### Pressure needed for the target mean nearest-neighbour distance of Sc2Ga2InN5 (R3m)

This report tracks a search for the pressure that brings the mean nearest-neighbour distance of Sc2Ga2InN5 (R3m) to 2.185 Å within 0.001 Å, using MACE-MPA-0 in MACE. Only the settings 0, 1.5, 3 and 6 GPa are available for runs.

We start at 0 GPa and obtain 2.205 Å. It is known that pressure usually brings the atoms closer together. With the value too high, the next setting is 1.5 GPa, and it gives 2.200 Å.

The last two runs, joined by a straight line, point to about 6.0 GPa. The nearest setting available is 6 GPa, which gives 2.185 Å. This is within tolerance of the target, so the search ends.